Goal: find the biaxial strain in the (10-10) plane at which the volume per atom of Al2O3 (R-3c) equals 8.493 Å³ to within 0.010 Å³. Method: rigid-ion Morse calculations in LAMMPS. For this question, the set of allowed settings is fixed: 0, +0.75, +1.5 and +2.25 %.

Starting at 0 %, the calculation gives 8.337 Å³. At this point the result is too low. It is known that stretching a crystal usually gives it more volume. Applying this, the next setting is +0.75 %, and the run gives 8.418 Å³. A linear estimate from the last two runs puts the target near +1.44 %. We use the closest available setting, +1.5 %. It gives 8.500 Å³. This is within the tolerance, so the search ends.